Determination of the thickness of a film with (001) faces that sets the band gap of MgO (rock salt)

To find the thickness of a film with (001) faces giving MgO (rock salt) a band gap of 3.769 eV (tolerance 0.010 eV), a series of PBEsol calculations was run in GPAW 26.7.0. Only the settings 4.2, 8.4, 12.6 and 16.8 Å can be run.

A first calculation at 4.2 Å yields 3.437 eV. Starting from an end setting gave a result that is too low. The search therefore proceeds in the one direction left open, to 12.6 Å, where the result is 3.738 eV.

Direction correct, step insufficient. The next run at 16.8 Å gives 3.766 eV. The result is within the tolerance, so no further runs are needed. Total: three runs.

The following table lists all runs in chronological order.

| thickness (Å) | band gap (eV) |
|---|---|
| 4.2 | 3.437 |
| 12.6 | 3.738 |
| 16.8 | 3.766 |